### Search among crystals of three elements for a set Young's modulus

There are 14 crystals of three elements. We need one with a Young's modulus of 121.74 GPa within 10.00 GPa. Each candidate is run separately with MACE-MPA-0 in MACE 0.3.16. Earlier calculations give the volume per atom of each candidate:

```
candidate  structure  volume per atom (Å³)
HfNb3O8         Pmmm                  12.4
Ca3SnO         Pm-3m                  23.1
InB3P4         P-4m2                  14.4
TaSi3Ge4       P-4m2                  22.3
TaNb3C3          R3m                  12.5
ScIn2N3           Cc                  15.6
TaMoC2         P-6m2                  11.0
Zr4CoHg         I422                  20.5
CaSiGe           R3m                  22.7
HfMo2N3        P-3m1                  10.8
Ge2SnC3         P3m1                  14.0
MnRh2Sn      Heusler                  15.6
SiAs2O7       P2_1/c                  11.3
FeCoPd2        I-4m2                  13.8
```

Earlier results on crystals of three elements are used here. In that group, the Young's modulus is mostly lower where the volume per atom is larger.

First candidate: Ge2SnC3. Its Young's modulus is 175.88 GPa. Too high, so we look for a larger volume per atom. ScIn2N3 has 15.6 Å³. It gives 119.29 GPa. This is the crystal in question, and the search is done.